The question is which of 9 point defects in crystals that contain sulfur has a maximum gap near the Fermi level of 1.66 eV, within 0.06 eV. I calculated the maximum gap near the Fermi level with PBE in Quantum ESPRESSO, one candidate at a time. From earlier calculations we already know the change in volume per atom of every candidate:

| candidate | crystal structure | defect | change in volume (%) |
|---|---|---|---|
| Zn8SeS7 | Pm | 6.25% Al | 1.4 |
| Cu2S3O12 | R-3 | Zn-doped, cell of 34 atoms | -1.0 |
| Zn4TeS3 | P-43m | Sb-doped, cell of 32 atoms | 0.0 |
| ZnCd2S3 | P3m1 | Hg-doped, cell of 24 atoms | 0.2 |
| Zn4SO3 | P-43m | F-doped, cell of 32 atoms | 2.1 |
| ZnS | wurtzite | N-doped, cell of 36 atoms | -2.9 |
| Zn3Se2S | P3m1 | Cl-doped, cell of 24 atoms | 2.2 |
| LiAuS | Fddd | Zn-doped, cell of 24 atoms | 0.0 |
| CuSbS2 | Pnma | 25% Zn | 1.1 |

Among point defects in crystals that contain sulfur, the earlier data show change in volume per atom and maximum gap near the Fermi level mostly moving in opposite directions: a larger change in volume per atom usually means a smaller maximum gap near the Fermi level. The choice of candidates follows that.

1. I started with Cl-doped Zn3Se2S, which gives 1.19 eV.
2. That's too low, so next is a crystal with a smaller change in volume per atom: Zn8SeS7 with 6.25% Al, at 1.4 %. It gives 1.67 eV.

Zn8SeS7 with 6.25% Al comes out at 1.67 eV, which is close enough to 1.66 eV. The search took two runs.